### Searching crystals of space group P6_3mc for a given band gap

Problem: which of the 13 crystals of space group P6_3mc has a band gap of 0.64 eV, to within 0.06 eV? The band gap is calculated with r2SCAN+D3(BJ) in GPAW 26.7.0, one candidate at a time.

The following table lists the formation energy for each candidate, taken from earlier calculations.

```
candidate  formation energy (eV/atom)
MoSeS                         -0.9114
GaInTeSe                      -0.4810
BiTeCl                        -0.7046
GaSe                          -0.6879
ReTeSe                         0.0192
GaTlTeSe                      -0.3079
MoN                           -0.5631
TaSe2                         -0.9378
GaInSeS                       -0.7194
GaInS2                        -0.7692
TaSbC2                         0.5632
MoTeSe                        -0.5214
In2SbI                        -0.2400
```

Earlier results for crystals of space group P6_3mc show that those with a higher formation energy mostly have a smaller band gap. This guides the choice.

Starting with GaInS2, the calculated band gap is 1.49 eV.

Since the value exceeds the target, we choose a higher formation energy: In2SbI (-0.2400 eV/atom), which gives 0.68 eV.

This is the crystal we were looking for, so the search ends here.